Which of 11 crystals that contain boron has a band gap of 1.2 eV within 0.1 eV? The band gap is calculated with LDA in Elk, one candidate at a time. Prior to these calculations, the structures were relaxed with PBE.

Each candidate's mean atomic mass, already known, is listed in the table.

```
candidate    structure  mean atomic mass (u)
GaB3P4           P-43m                    28
B2SbAs            P3m1                    55
TiB          rock salt                    29
Ga2BAs3           P3m1                    63
BP            wurtzite                    21
BN         zinc blende                    12
InBP2            P-4m2                    47
VB2             P6/mmm                    24
B4PN3            P-43m                    15
LiBS2              R3m                    20
Mo4BP2C          P-3m1                    59
```

Previous results for crystals that contain boron link a higher mean atomic mass mostly to a smaller band gap, and the choice is based on this.

First, GaB3P4 is calculated, giving 0.4 eV.

The value falls short of the target, so B4PN3, with a lower mean atomic mass of 15 u, comes next and gives 1.7 eV.

Linearly, the last two results point to a mean atomic mass of about 20 u. Among the remaining candidates, LiBS2 (20 u) is closest. It gives 0.9 eV.

The search stopped without a match. A mean atomic mass between 15 u and 20 u would be expected from the results and the guiding rule, but no candidate left to try falls in that range. The value closest to it was 0.9 eV, obtained for LiBS2.